Calculations with PBEsol in the unnamed code were made, one candidate at a time, to find which of 9 crystals of space group Pca2_1 had a lattice parameter a of 5.2417 Å within 0.0500 Å.

The table below lists the known mean atomic mass of each candidate.

```
candidate	mean atomic mass (u)
ZrO2	41.07
PdSeS	72.48
HfSe2	112.14
HfS2	80.87
PdSnS	85.73
ZrS2	51.78
ZnAlNO	30.59
NiAsP	54.86
HfO2	70.16
```

Previous results for crystals of space group Pca2_1 indicated that the lattice parameter a mostly rose with the mean atomic mass, those with a higher mean atomic mass having a larger lattice parameter a. The search followed this.

1. PdSnS came first and gave a lattice parameter a of 6.1228 Å.
2. The value was above the target. A lower mean atomic mass was needed, and NiAsP, at 54.86 u, gave 5.5513 Å.
3. By a straight line through the last two points, the target lay at a mean atomic mass of about 38.14 u. Among the remaining candidates ZrO2 was nearest (41.07 u) and gave 5.2565 Å.

That result was within the tolerance, and the search among the crystals ended with this one.